Identifying a crystal with a specified minimum direct gap among crystals that contain lithium

We sought the crystal among 9 crystals that contain lithium whose minimum direct gap is 1.492 eV, within 0.070 eV. The minimum direct gap was calculated for one candidate at a time with BLYP in SIESTA 5.4.2. The following table reports, for each candidate, the formation energy obtained in earlier calculations.

```
candidate  structure  formation energy (eV/atom)
NaLiNb2O6         R3                       -2.81
Li2AgH3         C2/m                       -0.23
KLiNb2O6          R3                       -2.79
LiNb2AgO6         R3                       -2.47
LiMgP         P4/nmm                       -0.77
LiBeP         P4/nmm                       -0.64
Li2AgCl3        C2/m                       -1.63
Li4CdP2         R-3m                       -0.67
Li3TaO4       Pmn2_1                       -2.73
```

Earlier results for crystals that contain lithium show that those with a higher formation energy mostly have a smaller minimum direct gap. This trend guides the choice of candidates.

The first calculation, for Li3TaO4, gave 5.347 eV.

Since the value was above the target, we chose a crystal with a higher formation energy. The choice was Li2AgH3, at -0.23 eV/atom, which gave 1.528 eV.

It is therefore the crystal that was looked for. The search required two runs.